We wanted to find the pressure at which the lattice parameter c of VFeNiSi (I-4m2) came to 5.55 Å, within 0.01 Å, and answered this with PET-OMat-S calculations in UPET 0.3.1. Calculations were limited to the settings 0, 4, 8, 12 and 16 GPa.

At 0 GPa, the first calculation gave 5.61 Å. The result so far was too high. Since pressure usually shortens the lattice parameters, the next run used 4 GPa, which gave 5.55 Å. This was within the tolerance of the target, and the search ended after two runs.